Here the task is to find, among 10 crystals of space group C2/m that contain sulfur, a crystal whose Young's modulus is 27.2 GPa, with a tolerance of 1.0 GPa. Each candidate is calculated separately with rVV10, running the unnamed code.

I start from the volume per atom of the candidates, which is known from earlier calculations:

| candidate | volume per atom (Å³) |
|---|---|
| TiSn2Se2S4 | 23.543 |
| Ga2Se2S3 | 23.487 |
| NbMoS4 | 19.308 |
| Pt2Sn3S10 | 22.308 |
| Hg3Sb2S2Cl8 | 27.087 |
| InSbS | 30.240 |
| Ga2SeS4 | 22.828 |
| SbAsS3 | 24.244 |
| Ga2S5 | 21.983 |
| GeSnBi4S8 | 25.880 |

Earlier results tell me that, for crystals of space group C2/m that contain sulfur, the Young's modulus mostly goes down when the volume per atom goes up. This guides which candidate I try next.

The first candidate is NbMoS4. It gives 72.5 GPa. Since the value lies above the target, I choose a crystal with a larger volume per atom. This is Hg3Sb2S2Cl8 (27.087 Å³), which gives 27.1 GPa. This is near enough to 27.2 GPa, and I take this crystal as the one sought.